**Which of the crystals of space group Cm has the wanted longitudinal speed of sound**

Candidates: 12 crystals of space group Cm. Wanted: a longitudinal speed of sound of 5.424 km/s, tolerance 0.200 km/s. The longitudinal speed of sound is computed candidate by candidate with PET-OMAD-S in UPET. The following table gives the mean nearest-neighbour distance of each candidate. All values come from earlier calculations.

```
candidate	mean nearest-neighbour distance (Å)
Ge2SnS3	2.54
AlGaIn4As6	2.52
InB7As3P5	2.01
HfSi5Ge5C	2.24
ScSbTe2S	2.74
Si3GeSnPb3	2.55
Si4SnC5	1.91
Cd4TeS3	2.56
Sc2Al3GaN6	2.05
AlIn3SbAsP2	2.51
Ba2Mg4BiAs3	2.84
AlGa2BN4	1.74
```

Among crystals of space group Cm, a larger mean nearest-neighbour distance mostly goes with a lower longitudinal speed of sound. This is known from earlier results. The search uses it to pick candidates.

1. First: AlGaIn4As6. Result: 4.215 km/s.
2. The value is too low, so the search moves to a smaller mean nearest-neighbour distance. HfSi5Ge5C has 2.24 Å, and its result is 5.306 km/s.

The target was 5.424 km/s. This crystal meets it. No further candidates are needed.